Finding the share of S replaced by Se that gives SnS (Cmc2_1) a chosen lattice parameter c

We want the lattice parameter c of SnS (Cmc2_1) to come to 4.4252 Å, give or take 0.0030 Å, by changing the share of S replaced by Se. Each run is a calculation with r2SCAN+rVV10 in VASP 6.6.1. Only the following settings are available for runs: 0, 25, 62.5, 87.5 and 100 %.

The run at 87.5 % comes first and gives 4.4186 Å.

Too low, but a single point says nothing about the slope. We therefore run at 100 %, which gives 4.4273 Å. This result is close enough to the target of 4.4252 Å, and we stop here after two runs.